Finding a crystal with a chosen volume per atom among crystals of four elements

Which of 12 crystals of four elements has a volume per atom of 30.59 Å³, within 0.80 Å³? We calculate the volume per atom with PET-MAD-S 1.6 in UPET, one candidate at a time. The table below lists the mean atomic mass of each candidate, which is already known.

```
candidate           mean atomic mass (u)
AlGaAsP (Pmc2_1)                    50.7
Ti2VCN2 (C2)                        31.1
AlB3As2P2 (R3m)                     33.9
Ba2LaTaO6 (Fm-3m)                   69.1
Na2LiSb3S6 (P2/m)                   50.9
AlB2AsP2 (P3m1)                     30.9
Ba2Ag2BiSb (P-6m2)                 136.9
W2MoSi5Ge (P1)                      75.2
HfTi2MoN4 (I-4m2)                   53.3
TiInAgPd (F-43m)                    94.2
Hg2SnPb2S5 (R3m)                   109.5
Pb4TeSe2S (P4mm)                   143.3
```

Among crystals of four elements, a higher mean atomic mass usually goes with a larger volume per atom, according to earlier results. This helps us decide which candidate to try next.

Starting with AlB3As2P2, we find a volume per atom of 14.54 Å³.

The value lies below the target, so we turn to Hg2SnPb2S5, whose mean atomic mass of 109.5 u is higher. It comes out at 23.96 Å³.

That is too low, so next we take a crystal with a higher mean atomic mass: Pb4TeSe2S, whose mean atomic mass is 143.3 u. It gives 30.71 Å³.

This is the crystal we were looking for.